A search over crystals of space group I4mm for a chosen product of resistivity and mean free path

We search 9 crystals of space group I4mm for a product of resistivity and mean free path of 13.20 ×10⁻¹⁶ Ω m², allowing a deviation of 0.40 ×10⁻¹⁶ Ω m². The calculations, one candidate at a time, use PBEsol in the unnamed plane-wave code.

Earlier calculations already give the volume per atom for each candidate, as listed in the following table.

```
candidate,volume per atom (Å³)
SnSb,29.3
BaAl3Cu,21.3
TiTaMo,16.3
TaNbMo,16.7
InNiCu,13.8
Ti2MoCN2,9.7
ZrHfTiN3,11.0
LaRuSi3,17.7
LaIrSi3,17.8
```

The choice of candidates is guided by earlier results for crystals of space group I4mm, in which a larger volume per atom mostly comes with a larger product of resistivity and mean free path. We begin the search with TaNbMo, obtaining a product of resistivity and mean free path of 6.45 ×10⁻¹⁶ Ω m². That falls short of the target, so we move to BaAl3Cu, which has a larger volume per atom of 21.3 Å³. The calculation gives 13.16 ×10⁻¹⁶ Ω m². With this result the search is over, because this crystal is the one being sought.